Task for Ti2AlN (P6_3/mmc): tune the pressure until the lattice parameter a hits 2.913 Å, within 0.004 Å. All runs use PBEsol in VASP. The setup allows runs at 0, 5, 10 and 15 GPa and at no other settings.

First run at 0 GPa: 2.966 Å. So far the value is too high, and pressure usually shortens the lattice parameters. This points to 10 GPa as the next setting. It gives 2.913 Å. That lies close enough to 2.913 Å, and the search ends after two runs.